The task: among 13 crystals of space group Cm, find one whose transverse speed of sound is 4.033 km/s, within 0.100 km/s. We run PET-OMAD-S in UPET 0.3.1 for one crystal at a time. We already know the volume per atom of each candidate from earlier calculations:

\begin{tabular}{lr}
\hline
candidate & volume per atom (Å³) \\
\hline
GaIn4As5 & 27.09 \\
Au2HgSnSe3S & 25.54 \\
Al3GaIn2N6 & 12.14 \\
Al3As2P & 22.03 \\
Ta5Sb3As & 19.87 \\
MgCd6Te6Se & 33.18 \\
Ga3InN4 & 12.38 \\
Cd4TeSe3 & 29.61 \\
CdPbSe2 & 25.20 \\
Al3GaTe2S4 & 24.96 \\
MgHfAl4N6 & 11.44 \\
AlGaInAs3 & 24.49 \\
Ti2Ta4WC7 & 10.55 \\
\hline
\end{tabular}

Among crystals of space group Cm, a larger volume per atom mostly goes with a lower transverse speed of sound, according to earlier results. That helps us pick the next candidate.

We start with MgHfAl4N6. The result is 4.254 km/s. The result is too high. We move to a larger volume per atom and take Ga3InN4 (12.38 Å³). It gives 3.565 km/s. The result is too low. We move to a smaller volume per atom and take Al3GaIn2N6 (12.14 Å³). It gives 3.998 km/s. So the search ends here, after three runs. This is the crystal we wanted.